The target is a maximum zone-centre phonon frequency without LO shift of 659.8 cm⁻¹, within 20.0 cm⁻¹, and the candidates are 15 crystals that contain indium. Calculations with PET-MAD-S 1.6 in UPET are run for one of them at a time. The following table lists the bulk modulus for each candidate, taken from earlier calculations.

| candidate | bulk modulus (GPa) |
|---|---|
| Al5In3P8 (P3m1) | 75 |
| In5Sb2As2P (R3m) | 51 |
| ScAlIn4N6 (Cm) | 145 |
| NaInICl (P4/mmm) | 18 |
| InBSb2 (P3m1) | 54 |
| AlIn3Sb2P2 (Amm2) | 55 |
| InBSbAs (Pm) | 70 |
| Al4GaInN6 (Cm) | 191 |
| In5As2P3 (R3m) | 61 |
| Y2ScInN4 (R-3m) | 169 |
| ZrIn2F6 (C2/m) | 13 |
| In2CS (P3m1) | 71 |
| Ga3InSb4 (Pm) | 46 |
| InCuO2 (P6_3/mmc) | 134 |
| Lu6ZnInC2 (P4/mmm) | 94 |

We are guided by earlier results for crystals that contain indium, in which those with a higher bulk modulus mostly show a higher maximum zone-centre phonon frequency without LO shift.

Our first choice is Al4GaInN6. The result is 799.3 cm⁻¹.

That is too high, so we turn to a crystal with a lower bulk modulus: ScAlIn4N6, whose bulk modulus is 145 GPa. It gives 668.2 cm⁻¹.

So this is the crystal in question, and no further candidates need to be checked.